# Thickness of a film with (100) faces required for a given mean nearest-neighbour distance of Zr3Ti2N5 (C2/m)

For Zr3Ti2N5 (C2/m), the thickness of a film with (100) faces is sought at which the mean nearest-neighbour distance equals 2.08 Å within 0.01 Å. All runs use PBE in Quantum ESPRESSO 7.5. Of all possible settings, only 3.5, 7.1, 10.6 and 14.2 Å are covered by calculations.

Starting at 10.6 Å yields 2.12 Å. Too high, and with only one point the trend is unknown. A run at 14.2 Å gives 2.13 Å.

The last step went the wrong way, so the next run is on the other side, at 7.1 Å. It gives 2.08 Å. The search is complete after three runs, since the result lies within the tolerance.